Out of 13 crystals of four elements, we look for one with a band gap of 0.993 eV, within 0.100 eV, and compute the band gap one candidate at a time with PBE+D3 in Quantum ESPRESSO. The structures we start from come out of an earlier relaxation with r2SCAN, not with the method used here.

For each candidate, the mean atomic mass is already known. Here it is:

\begin{tabular}{lrr}
\hline
candidate & structure & mean atomic mass (u) \\
\hline
AlB3P2N2 & Imm2 & 19 \\
Mg3Zn3Al4N8 & C2 & 27 \\
Bi3SbTe5Se & Cm & 147 \\
La2MgTlAg4 & P4/mmm & 117 \\
InBi3Te5Se & Cm & 146 \\
LaAl2BiO6 & I-42m & 50 \\
MgZn5Al4N8 & C2 & 32 \\
Na2BiSbO6 & R3 & 47 \\
Al3In2Sb2P3 & Cm & 65 \\
LaAl2BiO6 & P4/nbm & 50 \\
Cd3Hg3SeS5 & P3m1 & 98 \\
Al2Ga2SbAs3 & Pmm2 & 67 \\
Zn3Hg3Te5Se & P3m1 & 126 \\
\hline
\end{tabular}

For crystals of four elements, earlier results tell us something useful: when the mean atomic mass is higher, the band gap is mostly smaller. So we let the mean atomic mass steer the search. Our first calculation, for Zn3Hg3Te5Se, gives a band gap of 0.000 eV. Too low. We move to a lower mean atomic mass and take Al2Ga2SbAs3, whose mean atomic mass is 67 u. It gives 0.453 eV. The result is below the target, so we go for a lower mean atomic mass. With Na2BiSbO6, at 47 u, we get 1.764 eV. The linear estimate from our last two results points to a mean atomic mass of about 59 u. We take Al3In2Sb2P3, nearest at 65 u, and get 0.924 eV. That matches what we want, so this crystal is our answer.